For YHSe (P-6m2), what strain along [11-20] under uniaxial stress gives a density of 5.64 g/cm³ within 0.01 g/cm³? Calculations with optB86b-vdW, done in VASP, will tell us. The available settings are 0, +0.8, +1.6 and +2.4 %. Any answer therefore has to be one of these values.

At 0 %, the starting point, the calculation yields 5.70 g/cm³.

The result so far is too high. Since stretching a crystal usually lowers its density, the next setting should lie on the side that corrects this, so we ran +1.6 %, which gave 5.64 g/cm³.

That is close enough to the target of 5.64 g/cm³, and no further runs were needed. In total the search took two runs.